Density of Zn7CdTe2S6 (P3m1) as a function of biaxial strain in the (11-20) plane

At what biaxial strain in the (11-20) plane does the density of Zn7CdTe2S6 (P3m1) come to 4.751 g/cm³, to within 0.004 g/cm³? I looked for it with PBEsol, run in VASP. Any run would have to use one of 0, +0.5, +1 and +1.5 %.

The first run, at 0 %, gives 4.805 g/cm³. Right now the value is too high. Since stretching a crystal usually lowers its density, I moved to +0.5 %. The value there is 4.777 g/cm³. From the last two runs, a linear estimate gives about +0.96 %. The closest available choice is +1 %. The result there is 4.750 g/cm³. That is close enough to the target of 4.751 g/cm³, and I stopped there.